Among crystals that contain indium, one with the right longitudinal speed of sound

The search covers 12 crystals that contain indium, looking for one with a longitudinal speed of sound of 6.07 km/s, within 0.10 km/s. Each candidate is calculated separately with SevenNet-l3i5+D3(BJ) in SevenNet.

The table shows the mean nearest-neighbour distance for every candidate, taken from earlier calculations.

| candidate | mean nearest-neighbour distance (Å) |
|---|---|
| AlInPO5 (P1) | 1.687 |
| AlIn2As3 (P3m1) | 2.552 |
| GaInN2 (P-4m2) | 2.027 |
| GaIn4BN6 (P3) | 1.874 |
| AlInP2 (I-42d) | 2.414 |
| AlInO3 (R32) | 1.979 |
| AlGa2InSbAs3 (Cm) | 2.513 |
| Ga2InN3 (P6_3mc) | 1.980 |
| Al3InO6 (Cm) | 1.827 |
| GaIn5Sb5As (Cm) | 2.732 |
| GaInP2 (P3m1) | 2.412 |
| AlIn4As4P (Cm) | 2.546 |

Among crystals that contain indium, a larger mean nearest-neighbour distance has mostly gone with a lower longitudinal speed of sound in earlier results, and the search uses this to pick candidates.

For AlIn4As4P, the first candidate, the result is 4.24 km/s.

The value falls short, which calls for a smaller mean nearest-neighbour distance. Next comes Ga2InN3, with 1.980 Å, and it yields 6.28 km/s.

A linear estimate from the last two results points to a mean nearest-neighbour distance near 2.038 Å. The closest remaining candidate is GaInN2, with 2.027 Å, and its result is 6.07 km/s.

The value lies within the tolerance, which makes this crystal the answer to the search.